The biaxial strain in the (111) plane is varied until the minimum direct gap of MgZnAl4O8 (F-43m), calculated with PBEsol in Quantum ESPRESSO, lies within 0.02 eV of 4.28 eV. The choice is limited to -0.75, 0, +0.75 and +1.5 %, since runs are possible only there.

At 0 %, the first run gives 4.43 eV. This is too high, and one run does not show which way to go, so a second run follows at +0.75 %. It gives 4.29 eV. This is within the tolerance, so the search ends after two runs.